### Finding the right biaxial strain in the (11-20) plane for a target effective electron mass in Tl9Sb2AsS9 (P3m1)

At which biaxial strain in the (11-20) plane does the effective electron mass of Tl9Sb2AsS9 (P3m1) come to 0.617 mₑ, within 0.005 mₑ? I tried to answer this with PBE calculations in VASP. I could only run the calculations at 0, +1, +2 and +3 %, so the answer has to come from those settings.

I began with 0 %, which gives 0.557 mₑ.

Because I had started at an extreme setting and fallen short, there was only one direction left to go. I moved to +2 % and obtained 0.617 mₑ.

Since this is within the tolerance, there was no need for another run.